The aim was to find the strain along [010] under uniaxial stress at which the transverse strain of MgZnSiO4 (Imma) reached -0.720 %, within 0.070 %. This was determined by calculations with PBEsol in VASP. Runs were possible only at the following settings: -2.4, -1.2, +1.2 and +2.4 %.

The search began at +1.2 %, where the result was -0.342 %. The current value was too high, and because a crystal that is stretched in one direction usually shrinks across it, the search turned to the side this implied. At +2.4 % the result was -0.678 %. The value was within the tolerance, so the search concluded after two runs.